**A search among crystals of space group P3m1 that contain carbon for a given maximum lasting d-shell moment**

The target is a maximum lasting d-shell moment of 0.05 μB, within 0.01 μB. There are 12 crystals of space group P3m1 that contain carbon to choose from. Each is calculated in turn with PBEsol+DMFT in w2dynamics. The crystal structures were relaxed beforehand with another method, r2SCAN. The calculations assume a paramagnet at 600 K. We start from known values of the maximum instantaneous d-shell moment. Earlier calculations give them for all candidates, as listed below.

```
candidate	max. instantaneous moment of a d shell (μB)
Nb2Mo2CN3	1.68
HfNbWC3	1.65
Ta2V2CN	1.85
Nb2V2CN3	1.72
ZrMo3CN3	1.71
TiSi2C3	1.46
Ti2Ta2CN	1.56
TiWSiC3	1.47
Ti2CrSiC4	2.34
Ta2Nb2CN	1.69
TaNbWC3	1.65
NbSi2C3	1.63
```

We choose candidates using a trend in earlier results for crystals of space group P3m1 that contain carbon. In these, the maximum lasting d-shell moment is mostly larger when the maximum instantaneous d-shell moment is larger.

The first candidate is ZrMo3CN3. Its maximum lasting d-shell moment comes out at 0.10 μB.

The result is above the target. The next choice is Ta2Nb2CN, with a smaller maximum instantaneous d-shell moment of 1.69 μB. It gives 0.09 μB.

The value exceeds the target. Nb2Mo2CN3, whose maximum instantaneous d-shell moment is smaller at 1.68 μB, is calculated next. It gives 0.07 μB.

This is too high, so the next candidate has a smaller maximum instantaneous d-shell moment: HfNbWC3, with 1.65 μB. It gives 0.04 μB.

With 0.04 μB, HfNbWC3 meets the target. In total, four runs were made.